Target: a formation energy of 0.13 eV/atom for GaB3P4 (P-43m), within 0.04 eV/atom. To get there, the share of P replaced by Sb is changed and each run is calculated in MACE 0.3.16 with MACE-MPA-0. Runs can be done only at 0, 25, 75 and 100 %.

Run 1, at 0 %, yields -0.20 eV/atom. With the first run at the end of the range and the result too low, the search can only go one way. 25 % comes next and gives 0.01 eV/atom. Not yet at the target, though the trend is right. At 100 % the result is 0.33 eV/atom. The last two runs, joined by a straight line, put the target near 53 %. Next is 75 %, the nearest available, with 0.22 eV/atom. No setting meets the tolerance. The target of 0.13 eV/atom lies between the results of 25 % and 75 %, which are neighbours, but neither is close enough. Closest is 75 %, at 0.22 eV/atom. A straight line between the two results reaches the target at about 54 %.